**SnO2 (rutile): finding the strain along [110] under uniaxial stress that gives the wanted band gap**

Here we look for a strain along [110] under uniaxial stress that brings the band gap of SnO2 (rutile) to 1.77 eV. The tolerance is 0.01 eV. The runs use r2SCAN+rVV10 in the unnamed code. The calculations can be done at -0.8, 0, +0.8 and +1.6 %. No other settings are available.

The first run, at 0 %, gives 1.81 eV. The result is too high. To see which way to go, we need a second run. At +0.8 % we get 1.77 eV. That falls within the tolerance. We are done after two runs.